At which biaxial strain in the (0001) plane does the density of BiSbSe3 (R3m) come to 7.37 g/cm³, within 0.01 g/cm³? This is answered by PET-OMAD-S+D3(BJ) calculations carried out in UPET. Calculations can be carried out only at -0.5, 0, +0.5 and +1 %.

At 0 %, a value of 7.34 g/cm³ is obtained. It is known that stretching a crystal usually lowers its density. With the current value too low, −0.5 % was therefore chosen next, and 7.37 g/cm³ was obtained. This is within the tolerance, and the search ends.